Target: a density of 10.588 g/cm³ for Ni2Ir2SiGe3 (Pm), within 0.020 g/cm³. Setting varied: biaxial strain in the (010) plane. Each run is calculated with PET-MAD-S 1.6 in UPET. Calculations can be performed at -1.5, 0, +1.5 and +3 % only.

The initial run is made at 0 % and gives 10.810 g/cm³. It is known that stretching a crystal usually lowers its density. As the value so far is too high, +3 % is the appropriate next setting. It yields 10.600 g/cm³. This is within the tolerance of the target, and the search ends after two runs.